In search of the right biaxial strain in the (001) plane: the maximum zone-centre phonon frequency without LO shift of SiGe (zinc blende)

The aim here is to find the biaxial strain in the (001) plane at which SiGe (zinc blende) attains a maximum zone-centre phonon frequency without LO shift of 424.16 cm⁻¹, to within 0.80 cm⁻¹. The answer comes from calculations with PBEsol, run in GPAW. Within this study, a crystal can be computed at -2.4, -1.6, -0.8 and 0 % only.

An initial run is made at 0 %, and it gives 409.54 cm⁻¹. The search began at the very edge of the available settings, and that first result fell short. The next step was therefore -0.8 %, and it produced 414.56 cm⁻¹. The two latest results, joined by a straight line, suggest about -2.33 %. At -2.4 %, the closest available value, the calculation gives 424.64 cm⁻¹. That is close enough to the target of 424.16 cm⁻¹, so the search stops after three runs.